Our goal was a lattice parameter c of 6.9308 Å, within 0.0050 Å, for AlCu (C2/m). The question was which share of Al replaced by Sn gave this, and we found out by calculation with r2SCAN in the unnamed plane-wave code. We could only run calculations at 0, 6.67, 10 and 20 %, so we limited the search to these settings.

As a starting point we chose 0 %. The result was 6.8528 Å. We had started at one end of the range, and the result there was already too low. Because no setting lay further out on that side, the search could only continue in the other direction. The next run used 6.67 % and returned 6.9173 Å. We had moved the right way but not far enough. The next run, further on at 20 %, gave 7.0466 Å. The target lay between the results at 6.67 % and 20 %, so we tried 10 %, which lies between them. It gave 6.9297 Å. This met the target of 6.9308 Å within the tolerance, so we stopped.